The aim of this search is the thickness of a film with (110) faces that brings the density of states near the Fermi level of VFe (CsCl type) to 0.917 states/eV per atom within 0.010 states/eV per atom. All runs use PBEsol in GPAW. I can only run calculations at the following settings: 4, 8, 12 and 16.1 Å.

My first calculation was at 12 Å. The result is 1.131 states/eV per atom. The value is too high so far. With only one point the direction is unknown, so next I calculated at 4 Å and got 0.917 states/eV per atom. Since this is within the tolerance, no further runs were needed.